We look for the thickness of a film with (0001) faces at which Te (P3_221) has a work function of 4.45 eV. A difference of 0.02 eV is allowed. The runs use PBEsol in ABINIT. We can only run the calculation at 4, 9.9, 15.9 and 21.8 Å. No other settings are available.

The first setting is 4 Å. It gives 4.14 eV.

The first setting lies at the end of the range. Its value is too low. So the search continues on the one side that is left, with 15.9 Å. This gives 4.46 eV.

It is within the tolerance. So two runs were enough to reach the target.